### Targeting a specified band gap in H4CN2O (P-42_1m) through control of pressure

The question addressed is which pressure brings the band gap of H4CN2O (P-42_1m) to 5.69 eV, within 0.01 eV. Answers are obtained from r2SCAN+rVV10 calculations carried out in VASP. Within this study, a crystal can be evaluated at 0, 2, 4 and 6 GPa only.

The search begins at 6 GPa, where the result is 5.73 eV.

The first run used the extreme setting, and the value it gave is too high. Only settings on one side of the range remain, so 2 GPa is tried next. It gives 5.63 eV.

A linear estimate from the last two runs places the target near 4.4 GPa. The closest setting available is 4 GPa, which yields 5.69 eV.

With this result inside the tolerance, the search is complete after three runs.